The share of Sc replaced by Al at which the mean nearest-neighbour distance of ScN (rock salt) equals 2.0715 Å, to within 0.0100 Å, is found by calculations in UPET with PET-OMAD-S+D3(BJ). The set of settings for which results can be obtained is limited to 0, 25, 50, 75 and 100 %.

The first run, at 100 %, gives 2.0086 Å. The first run lies at a limit of the range, and its result is too low. Only one direction is left. The run at 50 % gives 2.1257 Å. A line through the last two points meets the target at about 73 %. The run at 75 %, the nearest setting, yields 2.0783 Å. The tolerance is met, so no further run is needed.

All runs are summarised below, in the order of execution.

| share replaced (%) | mean nearest-neighbour distance (Å) |
|---|---|
| 100 | 2.0086 |
| 50 | 2.1257 |
| 75 | 2.0783 |